The question is at which pressure the shear modulus of AlH3 (R-3c) reaches 51 GPa, within 1 GPa. We answer it with PBEsol calculations in VASP. Keep in mind that the calculations are available at 0, 1.5, 3, 4.5 and 6 GPa and at no other settings.

Starting at 0 GPa, we obtain 48 GPa. Starting from an extreme setting, the first result was too low. Settings on that side are exhausted by definition, so we move inward to 3 GPa. The result there is 54 GPa. Drawing a straight line through the last two results, the target falls at about 1.5 GPa. The nearest setting we can use is 1.5 GPa. It gives 51 GPa. This falls inside the tolerance, so no further runs are needed. In total the search took three runs.